# Finding the pressure that gives Au (fcc) a chosen Drude plasma energy

Our task is to find the pressure at which Au (fcc) has a Drude plasma energy of 9.044 eV, within 0.010 eV. Calculations with PW91, run in FLEUR MaX-R8.1, will answer it. We did not relax the structures with the same method: that step had already been done with PBEsol. We can carry out runs at 0, 2, 4 and 8 GPa and at no other settings.

At 0 GPa, the starting point, the result is 8.988 eV. Starting at an end of the range gave a value that was too low. That leaves a single direction to search in, and the next choice is 4 GPa. It yields 9.091 eV. By a straight-line estimate from the two latest runs, we need about 2.2 GPa. The closest setting is 2 GPa, which gives 9.040 eV. This is within the tolerance, and the search ends here after three runs.